## Screening crystals that contain sulfur by bulk modulus

Out of 10 crystals that contain sulfur, we look for one with a bulk modulus of 63.05 GPa, within 2.00 GPa, and compute the bulk modulus one candidate at a time with PBEsol in the unnamed code.

From earlier calculations we already have the volume per atom of each candidate, and we put them in a table.

\begin{tabular}{lr}
\hline
candidate & volume per atom (Å³) \\
\hline
Cu6TeSeS4 (P3m1) & 18.3 \\
ZnCuAgSiS4 (I-4) & 18.8 \\
Sc2CuAgS4 (I-42m) & 21.6 \\
LaSc2S4I (P4/mmm) & 29.7 \\
Al4SeC2S (I-4) & 15.8 \\
MgMnCu4Si2S8 (Pm) & 18.0 \\
Cd6Se5S (P31m) & 27.5 \\
Cd6TeSeS4 (P3m1) & 26.7 \\
CdPb3S4 (Pm-3m) & 24.3 \\
ScS (rock salt) & 17.0 \\
\hline
\end{tabular}

Earlier results for crystals that contain sulfur show that those with a larger volume per atom mostly have a lower bulk modulus. We use that to pick which candidate to try.

We try Cu6TeSeS4 first and find 87.42 GPa.

That lands too high. We choose CdPb3S4, which has a larger volume per atom of 24.3 Å³, and get 62.92 GPa.

This crystal fits 63.05 GPa, and the search ends here after two runs.